This search looks for the pressure that gives TiC (rock salt) a mean nearest-neighbour distance of 2.150 Å, within 0.002 Å. Each run is a calculation with r2SCAN in GPAW 26.7.0. The calculations could be run only at 0, 2, 4 and 8 GPa.

We start at 8 GPa. The result is 2.146 Å.

The result is too low. Basic physics says that pressure usually brings the atoms closer together. This makes 4 GPa the sensible next setting. It returns 2.156 Å.

The two neighbouring settings 4 GPa and 8 GPa enclose the target of 2.150 Å. Yet neither result lands within the tolerance. There is no setting in between to try. The best available is 8 GPa, at 2.146 Å. A linear estimate places the target near 6.4 GPa.